A crystal with a target band gap among crystals that contain antimony

Among 12 crystals that contain antimony, a crystal with a band gap of 1.119 eV is sought, with a tolerance of 0.090 eV. Each candidate is calculated in turn, using MS2 in VASP 6.6.1. The crystal structures had been relaxed with r2SCAN before these calculations.

Each candidate's mean atomic mass is already available. The values are given below.

| candidate | mean atomic mass (u) |
|---|---|
| Al4InSb5 (Cm) | 83.15 |
| BiSbO3 (R-3) | 75.75 |
| NaPd4Sb2 (R-3m) | 98.88 |
| V6Bi3Sb (R3m) | 105.44 |
| AlGaIn2Sb2As2 (Pmm2) | 89.96 |
| La4BiSbO4 (P4/nmm) | 95.04 |
| RbSn2Sb3O12 (R-3) | 48.90 |
| Ag6SbPSe6 (R3) | 90.98 |
| Sc5Al2Sb7 (C2/m) | 80.79 |
| InSbO4 (P3_121) | 50.10 |
| NaPt4Sb2 (R-3m) | 149.55 |
| Ag2SbPS6 (Cm) | 56.08 |

For crystals that contain antimony, earlier results link mean atomic mass and band gap. Those with a higher mean atomic mass mostly have a smaller band gap. This relation guides the choice.

NaPd4Sb2 is calculated first. The result is 0.000 eV.

Since the result is too low, Ag2SbPS6 is chosen next for its lower mean atomic mass of 56.08 u. It yields 1.061 eV.

With this result, the target of 1.119 eV is met within the tolerance. The crystal sought has thus been found.